The aim here is to find the biaxial strain in the (0001) plane at which the minimum direct gap of SnPbP2 (R3m) reaches 0.38 eV, within 0.04 eV. This is done with calculations using r2SCAN+D3(BJ) in VASP. It should be kept in mind that runs are possible only at 0, +1.5, +3 and +4.5 %.

The search starts at 0 %, where the result is 1.12 eV. Since the first result was too high and it came from the setting at the very end of the range, the search had to move in the only direction left. This led to +3 %, which gave 0.55 eV.

The last two results suggest, using a straight line, that the target lies at about +3.9 %. The run at +4.5 %, the nearest available setting, gives 0.36 eV. Since this lies within the tolerance, no further runs are needed.